### Matching a wanted minimum direct gap among crystals that contain aluminium

Which of 11 crystals that contain aluminium has a minimum direct gap of 2.435 eV, within 0.100 eV? We calculate the minimum direct gap for one candidate at a time, with r2SCAN+rVV10 in VASP. The crystal structures were relaxed beforehand with PBEsol. Known mean atomic masses of the candidates:

\begin{tabular}{lr}
\hline
candidate & mean atomic mass (u) \\
\hline
Y3AlN4 (P3m1) & 43.7 \\
TaAl3O7 (C222\_1) & 34.0 \\
Al2SiO5 (Pnnm) & 20.3 \\
AlIn2As3 (Imm2) & 80.2 \\
Al4Sb2AsP (Cm) & 57.2 \\
AlGaIn2S6 (R3) & 51.9 \\
Al5GaSb6 (Pm) & 77.9 \\
Al4GaIn3O12 (R3) & 35.7 \\
InAlN2 (R-3m) & 42.5 \\
Al4Sb3P (R3m) & 63.0 \\
AlGa4As4P (I-4m2) & 63.7 \\
\hline
\end{tabular}

The choice is guided by earlier results for crystals that contain aluminium: there, a higher mean atomic mass mostly means a smaller minimum direct gap. The first candidate is Al2SiO5, with a minimum direct gap of 5.444 eV. Since the value is too high, we pick Al4Sb2AsP, whose mean atomic mass is higher at 57.2 u. The result is 1.290 eV. The last two results, joined by a straight line, point to a mean atomic mass near 47.0 u. Among those left, Y3AlN4 at 43.7 u is closest, and it gives 2.483 eV. This crystal fits the target within tolerance, so the search stops here.